The question is which pressure brings the lattice parameter b of ReSnTe2Se2 (Pm) to 3.45 Å, within 0.01 Å. Calculations with r2SCAN+rVV10 in VASP answer it. The available settings are 0, 1.5, 3 and 4.5 GPa. No others can be run.

First setting: 0 GPa. Result: 3.50 Å. The value so far is too high. It is known that pressure usually shortens the lattice parameters. This points to 3 GPa. The run there gave 3.45 Å. This matches the target within the tolerance. The search ends here.